We sought the share of Cd replaced by Be at which the lattice parameter a of CdSe (wurtzite) reaches 4.2117 Å, within 0.0100 Å, using PBEsol calculations in VASP. Only the settings 0, 5.56, 12.5 and 25 % are accessible in the present set of runs.

At 0 %, the initial calculation yields 4.3080 Å. 12.5 % was tried next, because the first run, made at the end of the range of settings, gave a value that was too high and left candidates on one side only. It gave 4.2115 Å. Since this result is within the tolerance, no further runs were needed. In total, the search took two runs.